**Finding the strain along [010] under uniaxial stress that gives SiGe2SnO8 (Pmmm) a chosen band gap**

At which strain along [010] under uniaxial stress does the band gap of SiGe2SnO8 (Pmmm) reach 1.30 eV, within 0.01 eV? Calculations with PBE in GPAW 26.7.0 answer this. Calculations are available only at the following settings: -2, -1, 0, +1 and +2 %.

The first run, at 0 %, gives 1.18 eV. Too low, then. One result alone does not show the direction, so the next run is at −2 %. The result is 1.30 eV. This is within the tolerance of the target, so the search ends here.